The question addressed by these PBE calculations in ABINIT is at which share of B replaced by Al the maximum zone-centre vibration frequency of BN (zinc blende) equals 969.3 cm⁻¹, within a tolerance of 20.0 cm⁻¹. Runs can be performed at 0, 25, 50, 75 and 100 %, and at no settings in between.

We start at 50 %, where the calculation yields 926.7 cm⁻¹. The first value lies below the target, but with only one point the direction is unclear. A second run at 100 % gives 697.5 cm⁻¹. Since the change was in the wrong direction, the next calculation goes to the other side, to 25 %, and gives 1014.7 cm⁻¹. Both neighbouring settings, 25 % and 50 %, miss the tolerance, although the target of 969.3 cm⁻¹ lies between their results. The search therefore reports 50 % as the closest, with 926.7 cm⁻¹. Interpolating linearly between the two results gives an estimate of about 38 %.